At which strain along [001] under uniaxial stress does the mean nearest-neighbour distance of MgAg2 (Immm) reach 2.828 Å, within 0.001 Å? Calculations with LDA in VASP are used to find it. The choice of setting is restricted to -2.25, -1.5, -0.75 and 0 %.

At 0 %, the result is 2.817 Å. The value from the first run, taken at a range limit, is under the target. The search continues on the one open side with −1.5 %, which gives 2.825 Å. From the last two runs, a linear estimate gives roughly −2.06 %. The closest setting that can be used is −2.25 %. It yields 2.828 Å. This matches the target within tolerance. Three runs in total.